The target was a formation energy of -0.6113 eV/atom, within 0.1000 eV/atom, and the candidates were 13 crystals that contain magnesium. I calculated them one at a time with MACE-MPA-0 in MACE. For each candidate, the volume per atom from earlier calculations is shown in the table.

```
candidate	structure	volume per atom (Å³)
Li4MgHg3	Im-3m	18.340
MgMn2Ir	Ama2	14.638
Mg2SnO4	spinel	11.621
Mg2SiO4	I4/mmm	9.418
Mg2Pt	antifluorite	20.399
Mg2TiSnO6	Pmm2	13.802
MgSiAs2	I-42d	24.041
CaMg9Fe2	P6/mmm	21.527
MgSc4ZnS8	F-43m	21.476
Mg4CdS5	R3m	23.803
MgZn2HgO4	Cm	13.672
Mg2Sc	P6_3/mmc	23.570
MgAgBO3	P6_3/mmc	10.913
```

For crystals that contain magnesium, a larger volume per atom had mostly gone with a higher formation energy in earlier results. I chose candidates with that in mind. My first pick was Mg2SiO4, with a result of -2.5890 eV/atom. Too low, so I moved to a larger volume per atom and tried Mg2Pt, whose volume per atom is 20.399 Å³. The result was -0.6297 eV/atom. That was within the tolerance of the target, so this crystal was the one I was looking for.